**Matching a set mean nearest-neighbour distance within crystals that contain tungsten**

For 15 crystals that contain tungsten, the question is which one has a mean nearest-neighbour distance of 1.9588 Å, give or take 0.0300 Å. The mean nearest-neighbour distance of each candidate is calculated in turn with PBEsol in GPAW. Known values of mean atomic mass for all candidates are listed here.

| candidate | mean atomic mass (u) |
|---|---|
| Nb3W3C5 (Cm) | 80.9 |
| VW2N3 (P-6m2) | 76.8 |
| TiTaWC3 (C2/c) | 74.8 |
| ZrTiWN3 (P3m1) | 60.8 |
| NiWO4 (P2/c) | 51.1 |
| Nb2W2Si3Ge (Pmm2) | 88.8 |
| Al4Pt2W3 (C222) | 116.6 |
| HfW3Si8 (Cmmm) | 79.6 |
| TiCu2W (P4mm) | 89.7 |
| HfCu2WO6 (R-3) | 58.5 |
| TaWSi4 (Cmmm) | 79.5 |
| BaCaW2O8 (I-4) | 56.1 |
| WN2 (Fd-3m) | 70.6 |
| Ta3W3C5 (Cm) | 104.9 |
| WN (wurtzite) | 98.9 |

Among crystals that contain tungsten, a higher mean atomic mass has mostly gone with a larger mean nearest-neighbour distance in earlier results, and the search uses this as a guide.

Starting with Ta3W3C5, the calculation gives 2.1397 Å. The result exceeds the target. Moving to a lower mean atomic mass, the next candidate is TiCu2W (89.7 u), which gives 2.5859 Å. Contrary to the rule of thumb, TiCu2W took the value further from the target. Clearly mean atomic mass does not decide everything, and the search continues. Since the value is above the target, a candidate with a lower mean atomic mass is chosen: NiWO4, at 51.1 u. Its result is 1.8773 Å. A straight line through the last two results puts the target at a mean atomic mass of about 55.5 u. Of the remaining candidates, BaCaW2O8 comes nearest (56.1 u), and it gives 1.9182 Å. Drawing a straight line through the last two points, the target lies near a mean atomic mass of 61.1 u. The closest candidate left is ZrTiWN3, at 60.8 u, with a result of 2.1490 Å. The last two results, joined by a straight line, point to a mean atomic mass near 56.9 u. Next is HfCu2WO6, whose mean atomic mass of 58.5 u is the closest remaining. The result is 1.9596 Å. This is the crystal that was looked for, so the search ends here.